To find which of 15 crystals of three elements has a minimum direct gap of 1.23 eV within 0.10 eV, candidates are calculated singly with PBE+D3(BJ) in SIESTA. Before these calculations, all structures had been relaxed with PBEsol. The candidates and their known mean atomic masses are:

```
candidate   structure  mean atomic mass (u)
Ga5CuSe8        P-42m                 74.57
MgCdTe2          P3m1                 97.98
AlBP2             R3m                 24.93
Al7InN8        P4/mmm                 25.98
SiGe3O8          C2/m                 31.16
Ga5CuTe8        P-42m                102.35
Ga5CuS8         P-42m                 47.76
Si3GeO8          Immm                 23.74
Na4SnO4           P-1                 30.52
Na2GeO2    P2_12_12_1                 30.12
ZnSb2O6      P4_2/mnm                 44.99
MgCdSe2         I-42d                 73.66
Ge3SnO8          Immm                 38.72
Al3InO6            R3                 29.18
InAuS3           C2/c                 81.59
```

Among crystals of three elements, a higher mean atomic mass has mostly gone with a smaller minimum direct gap in earlier results. The search uses this to pick the next candidate.

1. SiGe3O8 comes first and gives a minimum direct gap of 2.05 eV.
2. The result exceeds the target. Ga5CuS8, whose mean atomic mass is higher at 47.76 u, follows and gives 1.30 eV.

This is the crystal sought. The search took two runs.